Among 11 films that contain oxygen, the aim is to find one with an ionisation energy of 4.960 eV, within 0.100 eV, by calculating the ionisation energy with PBEsol in the unnamed plane-wave code for one candidate after another.

The table below summarises the mean nearest-neighbour distance of the candidates, known from earlier calculations.

| candidate | crystal structure | film | mean nearest-neighbour distance (Å) |
|---|---|---|---|
| ZrTiO4(110) | C2/m | 3.7 Å | 1.854 |
| Ga2O3(100) | Pbcn | 7.4 Å | 1.894 |
| SnSiO4(100) | I-4 | 13.1 Å | 1.689 |
| GaBiO3(001) | Pcca | 19.8 Å | 1.909 |
| TiO2(100) | Pbcn | 6.8 Å | 1.833 |
| Mg2V2O7(110) | C2/m | 5.0 Å | 1.762 |
| Ag6TeO6(11-20) | R-3 | 10.3 Å | 2.038 |
| RuWO4(100) | P-42_1m | 7.1 Å | 1.881 |
| SiGeN2O(100) | P2_1 | 9.6 Å | 1.682 |
| ThAgPO(100) | P4/nmm | 4.0 Å | 2.370 |
| LaNbO4(110) | C2/c | 14.6 Å | 1.965 |

Since earlier results for films that contain oxygen show a larger mean nearest-neighbour distance mostly going with a lower ionisation energy, the candidates are chosen accordingly.

For Mg2V2O7(110), the first candidate, the result is 7.470 eV.

Since the result is too high, the next candidate has a larger mean nearest-neighbour distance. This is LaNbO4(110), at 1.965 Å, and it gives 4.950 eV.

Since this is within the tolerance of the target value, this crystal is the one that was looked for, found after two runs.